The aim is to find the biaxial strain in the (001) plane that gives NiPtGe2 (P2_1/m) an in-plane stress of -1.8 GPa, to within 0.2 GPa. We run calculations with PBE in SIESTA 5.4.2 to find it. Only the following settings are possible for the runs: -1, -0.5, +0.5 and +1 %.

The first run is at +0.5 %. It gives 1.0 GPa. The value so far is too high. We know that more stretching needs more tensile stress. So the next run used -1 %. It gave -1.9 GPa.

So the target of -1.8 GPa is met within the tolerance. It took two runs. To reach exactly -1.8 GPa, interpolation between the runs suggests a setting of about -0.948 %.